### The in-plane Young's modulus of single layers and the search for a specified value

The task is to identify which of 9 single layers has an in-plane Young's modulus of 90.58 N/m, within 2.00 N/m. The in-plane Young's modulus is calculated with SevenNet-0 in SevenNet 0.13.0, one candidate at a time.

The mean nearest-neighbour distance of each candidate is known from earlier calculations and is listed below.

| candidate | mean nearest-neighbour distance (Å) |
|---|---|
| CrClO | 2.14 |
| BiOF | 2.44 |
| HfSe2 | 2.69 |
| In6TeSe3S2 | 2.65 |
| SbBrO | 2.49 |
| GeC | 1.90 |
| ZnSe | 2.55 |
| ZrSeS | 2.62 |
| SnC | 2.10 |

For single layers, earlier results indicate that the in-plane Young's modulus is mostly lower where the mean nearest-neighbour distance is larger. This trend is used to choose the next candidate.

For ZnSe, the first candidate, the in-plane Young's modulus comes out as 54.15 N/m.

This is too low, so a crystal with a smaller mean nearest-neighbour distance is taken next. The choice is SnC, with a mean nearest-neighbour distance of 2.10 Å, and it gives 75.84 N/m.

As the result falls short of the target, the next candidate should have a smaller mean nearest-neighbour distance. GeC, at 1.90 Å, is chosen and yields 91.45 N/m.

This result matches the target within the tolerance, so the crystal is the one being looked for. The search required three runs.